Among 8 crystals of space group I-4 that contain arsenic, we looked for one with an effective electron mass of 0.26 mₑ, within 0.01 mₑ. The effective electron mass was calculated with r2SCAN in the unnamed code, candidate by candidate. The minimum direct gap of every candidate was already known from earlier calculations. Here they are.

```
candidate   minimum direct gap (eV)
Zn2GeSnAs4                    0.476
Zn2SiGeAs4                    1.084
MgBeSi2As4                    1.476
BeCdSi2As4                    1.540
MgBeGe2As4                    1.130
ScAsO4                        5.442
Al5AsN4                       2.384
ZnCdSi2As4                    1.297
```

The choice followed earlier results for crystals of space group I-4 that contain arsenic. In these, the effective electron mass was mostly larger where the minimum direct gap was larger.

1. First came ZnCdSi2As4. Its effective electron mass was 0.10 mₑ.
2. The value fell short, so we moved to a larger minimum direct gap. Al5AsN4, at 2.384 eV, gave 0.35 mₑ.
3. From the last two results, a straight line pointed to a minimum direct gap near 1.993 eV. We took BeCdSi2As4, whose minimum direct gap was 1.540 eV. It gave 0.26 mₑ.

That was within the tolerance, so this crystal was the one sought. No more crystals were tried.